We searched for the share of Y replaced by Zr that brings the Debye temperature of YB2 (P6/mmm) to 828.34 K within 6.00 K, using PET-OMAD-S in UPET. We can run at 0, 25, 50, 75 and 100 % and at no other setting.

At 100 %, the starting value is 862.65 K. With the first run at an extreme setting and its value too high, the search can only continue to one side. 50 % gives 828.42 K. This lies close enough to the target of 828.34 K, and the search is complete after two runs.